### Adjusting the biaxial strain in the (100) plane until HfPtS4 (P2/m) has the required mean nearest-neighbour distance

I looked for the biaxial strain in the (100) plane at which the mean nearest-neighbour distance of HfPtS4 (P2/m) hits 2.446 Å (tolerance 0.001 Å), using PBE+D3(BJ) in GPAW 26.7.0. Runs are only available at -1, 0, +1 and +2 %.

A first run at +2 % gives 2.454 Å. Since stretching a crystal usually moves its atoms apart and the value so far is too high, 0 % is the next setting to try. It gives 2.446 Å. This is within the tolerance, and the search is done.